Searching crystals of space group R3 for a chosen band gap

Among 13 crystals of space group R3, one with a band gap of 4.7 eV is sought. The tolerance is 0.2 eV. Calculations run one by one with Quantum ESPRESSO 7.5 and PBE. Before these calculations, all structures were relaxed with PBEsol. The following table lists each candidate with its mean atomic mass.

| candidate | mean atomic mass (u) |
|---|---|
| HfZn2SiO6 | 43.33 |
| AlBi3O6 | 74.99 |
| MnCoSn2O6 | 44.73 |
| ZnCd5Se6 | 91.77 |
| Co3PdSi4 | 49.44 |
| NaLi3Nb4O12 | 30.37 |
| Mg2SiGeO6 | 24.53 |
| ScAlGa2O6 | 30.74 |
| Na4I3BrO12 | 37.23 |
| Co3NiSi4 | 43.48 |
| Co3PtSi4 | 60.53 |
| Sc4Al3GaO12 | 26.12 |
| LaLuSc2O6 | 49.98 |

The choice of candidate follows a rule for crystals of space group R3. In earlier results, a higher mean atomic mass mostly came with a smaller band gap. Candidate one is Co3NiSi4. The calculated value is 0.0 eV. The value is too low. The search moves to a lower mean atomic mass. For Sc4Al3GaO12, with 26.12 u, the result is 4.4 eV. If the last two results are joined by a straight line, the target corresponds to a mean atomic mass of roughly 24.94 u. Among those not yet calculated, Mg2SiGeO6 (24.53 u) is nearest, and the result is 4.7 eV. With this result the search is complete after three runs. This crystal is the answer.